For ScAl3O6 (Cm), we seek the share of Al replaced by In that yields a lattice parameter c of 6.4178 Å to within 0.0300 Å, by means of PBEsol calculations in VASP. The settings considered here are limited to 0, 33.3, 66.7 and 100 %.

An initial run at 100 % yields 6.8659 Å. The starting setting lay at the end of the available range and produced a value that was too high. Only settings on one side are thus admissible, and 66.7 %, tested next, gives 6.7397 Å. Moving further in the same direction, to 0 %, is required, as the last step did not go far enough. The result is 6.3430 Å. The target lies between the results at 0 % and 66.7 %, so the next run is at 33.3 %, which yields 6.4248 Å. The target is reproduced within the tolerance, and the search terminates at this point. Interpolating between the calculated points, the target of 6.4178 Å itself would be attained at about 30.5 %.